Which of 9 crystals that contain carbon has a minimum direct gap of 0.578 eV, within 0.100 eV, is determined by calculating the minimum direct gap for one candidate at a time with PBE in SIESTA. Known values of mean atomic mass for all candidates are given in the following table.

```
candidate    structure  mean atomic mass (u)
HfSiC2              Pm                 57.65
SiC           wurtzite                 20.05
HfC        zinc blende                 95.25
SiCO4            P-3m1                 17.35
HfSi6C7            R3m                 30.79
TiSiC2             R3m                 24.99
TiSiC2              Cm                 24.99
Si3Ge2C5            Cm                 28.96
Si3CO8            C2/m                 18.69
```

For crystals that contain carbon, earlier results indicate that the minimum direct gap is mostly smaller where the mean atomic mass is higher. Candidates are chosen accordingly. The search starts with SiC, which gives 3.912 eV. With the result too high, HfC is calculated next, as its mean atomic mass of 95.25 u is higher. The value obtained is 0.278 eV. With the result too low, HfSiC2 is calculated next, as its mean atomic mass of 57.65 u is lower. The value obtained is 0.549 eV. The target of 0.578 eV is met, so this is the crystal that was looked for.